## Finding the biaxial strain in the (001) plane that gives HfC (rock salt) a chosen density

The aim of this experiment is to find the biaxial strain in the (001) plane at which HfC (rock salt) has a density of 12.77 g/cm³, with a tolerance of 0.03 g/cm³. The runs use PBE in Quantum ESPRESSO 7.5. Calculations are available only at the following settings: -3, -2, -1 and 0 %.

Starting at 0 %, the result is 12.57 g/cm³. The present result is too low, and stretching a crystal usually lowers its density. This points to -2 % as the next setting. There the value comes out at 12.98 g/cm³.

A straight line through the last two runs reaches the target at about -1.0 %. The nearest available setting is -1 %, which gives 12.77 g/cm³. The result lies close enough to the target of 12.77 g/cm³, and the search stops after three runs.